Calculations with PBEsol in VASP were used to find which of 10 crystals of space group I4/mmm that contain gold has an elastic constant C13 of 131 GPa, within 2 GPa. We calculated one candidate at a time.

For each candidate, the formation energy has been calculated previously. The values are collected below.

| candidate | formation energy (eV/atom) |
|---|---|
| MgAu2 | -0.4648 |
| InAu2 | -0.1571 |
| InCuAu2 | -0.1003 |
| GaAu2 | -0.1258 |
| ZrAu2 | -0.6416 |
| HfAu2 | -0.6258 |
| AlAu2 | -0.3615 |
| YAu2 | -0.8753 |
| ScAu2 | -0.8500 |
| BaAu2Se2 | -0.6801 |

Earlier results for crystals of space group I4/mmm that contain gold show that those with a higher formation energy mostly have a higher elastic constant C13. This trend guides the choice of candidates. For the first candidate, InCuAu2, the elastic constant C13 came out as 137 GPa. The value was too high. The next candidate, GaAu2, has a lower formation energy of -0.1258 eV/atom, and it gave 130 GPa. It is therefore the crystal that was looked for. The search required two runs.